### The biaxial strain in the (001) plane at which GaIn2P3 (Cm) reaches a chosen mean nearest-neighbour distance

For GaIn2P3 (Cm), the mean nearest-neighbour distance is to be brought to 2.4054 Å, within 0.0007 Å, by choosing the biaxial strain in the (001) plane. Calculations with LDA in CP2K 2026.2 at different settings settle the question. Calculations are available only at -1.5, -1, -0.5 and 0 %, so the answer has to be chosen from among these settings.

The first run, at 0 %, gives 2.4151 Å.

The result up to now is too high. It is known that stretching a crystal usually moves its atoms apart, so the setting should be changed in that sense, and we therefore try -0.5 %, obtaining 2.4105 Å.

A straight line through the last two runs reaches the target at about -1.05 %. The nearest available setting is -1 %, which gives 2.4059 Å.

Since this lies within the tolerance of the target value, we stop here, having made three runs in total.